Goal: find, among 13 crystals that contain gallium, a crystal with a formation energy of −0.719 eV/atom, within 0.050 eV/atom. We run LDA in the unnamed code on one candidate at a time.

Earlier calculations give us the volume per atom for each candidate, listed here:

| candidate | volume per atom (Å³) |
|---|---|
| GaAgSO (R3m) | 13.629 |
| K2Ga3 (I4/mmm) | 25.300 |
| Sc2GaCo (P4/mmm) | 15.775 |
| Ga4SbP3 (P-43m) | 21.440 |
| GaIn3P4 (I-43m) | 18.850 |
| GaCuO2 (P3m1) | 11.381 |
| GaAlP2 (Cm) | 19.826 |
| GaAlSb2 (Cm) | 28.049 |
| GaInSb2 (P3m1) | 30.613 |
| LiGa2As2 (Cmmm) | 17.612 |
| Ga3InCu4O8 (C2/m) | 11.188 |
| GaAlAs2 (P-4m2) | 22.161 |
| AlGa3SbAs3 (Pmm2) | 23.475 |

Here's a helpful pattern: among crystals that contain gallium, the volume per atom and the formation energy tend to rise together. A larger volume per atom mostly means a higher formation energy. We begin with K2Ga3 and get a formation energy of −0.191 eV/atom. Since the result is above the target, we pick GaIn3P4 with its smaller volume per atom of 18.850 Å³. That gives 0.142 eV/atom. So GaIn3P4 took us further from the target, even though volume per atom said otherwise. Volume per atom is only a rough guide, and the search continues. Since the result is above the target, we pick Ga3InCu4O8 with its smaller volume per atom of 11.188 Å³. That gives −1.495 eV/atom. A straight line through the last two results puts the target at a volume per atom of about 14.820 Å³. The closest remaining candidate is Sc2GaCo, at 15.775 Å³, and it gives −0.555 eV/atom. A linear estimate from the last two runs points to a volume per atom of around 14.975 Å³. So next is GaAgSO, at 13.629 Å³, and the result is −0.742 eV/atom. So the search stops here: this crystal is the one, found after five runs.